Among 11 crystals of space group R3m, we seek a density of states near the Fermi level of 0.208 states/eV per atom, allowing a deviation of 0.010 states/eV per atom. Calculations with r2SCAN in VASP 6.6.1 proceed one candidate at a time. Earlier calculations give the volume per atom of each candidate, as the following table lists.

```
candidate   volume per atom (Å³)
CuGeBiSe                  25.765
InAuTe2                   34.006
TaWCN                     10.865
Li3Ag3Sn2                 17.774
NbSi3C4                   11.309
Al2CuAg                   15.073
Hg5Te4S                   33.622
ZrTiWC2                   12.827
Si5Ge2SnC2                17.539
InAgSn                    23.457
TiTaSiC                   13.531
```

The choice of the next candidate follows a trend seen in earlier results for crystals of space group R3m: a larger volume per atom mostly comes with a lower density of states near the Fermi level. We begin with ZrTiWC2, which gives 0.296 states/eV per atom. We are above the target and move to Li3Ag3Sn2, whose volume per atom of 17.774 Å³ is larger. This gives 0.243 states/eV per atom. The last two results, joined by a straight line, point to a volume per atom of about 21.041 Å³. Of the candidates left, InAgSn (23.457 Å³) comes closest, and its calculation returns 0.424 states/eV per atom. The rule of thumb fails for InAgSn, whose result lies further from the target. The volume per atom therefore does not determine everything, and we carry on. Since the result exceeds the target, the next candidate has a larger volume per atom. We take InAuTe2 (34.006 Å³) and find 0.214 states/eV per atom. The crystal therefore satisfies the condition, and the search stops here.